# The pressure at which ZrCo6Si3Ge3 (P-6m2) attains a chosen density

The aim here is to find the pressure at which ZrCo6Si3Ge3 (P-6m2) has a density of 7.85 g/cm³ to within 0.01 g/cm³. We address this with PET-OMAD-S in UPET. Runs are available at 0, 1.5, 3 and 6 GPa and at no other settings.

Our first calculation was done at 0 GPa. It yields 7.79 g/cm³. The value so far is too low. Since pressure raises the density, the next run moved to 3 GPa, which gave 7.91 g/cm³. Following a straight line through the two most recent runs, we expect the target around 1.5 GPa. At 1.5 GPa, the nearest available setting, we obtain 7.85 g/cm³. This is close enough to 7.85 g/cm³ to satisfy the tolerance, and the search stops at this point.

The table below lists all of the runs described above, in the order in which they were carried out.

| pressure (GPa) | density (g/cm³) |
|---|---|
| 0 | 7.79 |
| 3 | 7.91 |
| 1.5 | 7.85 |